We ask at which biaxial strain in the (001) plane the density of Nb2Cr2CN (P4mm) reaches 7.93 g/cm³, within 0.01 g/cm³, and answer this with calculations using PET-OMAD-S in UPET. We restrict the runs to -2.25, -1.5, -0.75 and 0 %, and no intermediate settings are computed.

The search starts at 0 %, where the result is 7.85 g/cm³. The value so far is too low. Since stretching a crystal usually lowers its density, the search moves to -0.75 %, which gives 7.93 g/cm³. This is within the tolerance of the target value, so the search ends.